A density of states near the Fermi level of 0.48 states/eV per atom, within 0.01 states/eV per atom, is sought among 8 crystals that contain lanthanum. For this purpose, the candidates are calculated individually with VASP 6.6.1 at the r2SCAN level. Prior to these calculations, all structures had been relaxed with PBEsol.

The table below summarizes the mean atomic mass of each candidate, which does not need to be calculated.

```
candidate  structure  mean atomic mass (u)
KLaNb2O6      P4/mmm                    46
LaTi2FeO6      I-42m                    39
La2AlFeO6     P4/mmm                    46
RbLaSi4         Pmmm                    56
LaMnAg2       P4/mmm                   102
LaNi5         P6/mmm                    72
La2GaRuO6     P4/mmm                    54
LaCoCuGe2      I-4m2                    81
```

The choice of the next candidate was guided by earlier results for crystals that contain lanthanum, according to which the density of states near the Fermi level mostly rises with the mean atomic mass.

The first candidate is LaNi5, for which a density of states near the Fermi level of 0.69 states/eV per atom is obtained. This result is too high, so a crystal with a lower mean atomic mass is taken next: KLaNb2O6, with a mean atomic mass of 46 u. It gives 0.27 states/eV per atom. Assuming a linear relation between the last two points, the target corresponds to a mean atomic mass of roughly 59 u. Among the candidates left, RbLaSi4 is closest at 56 u, and it yields 0.29 states/eV per atom. The search was concluded without a match. The mean atomic mass required to reach 0.48 states/eV per atom was estimated from the preceding results and the guiding rule to lie between 56 u and 72 u, but none of the untried candidates has a value in that range. The nearest value, 0.29 states/eV per atom, was found for RbLaSi4.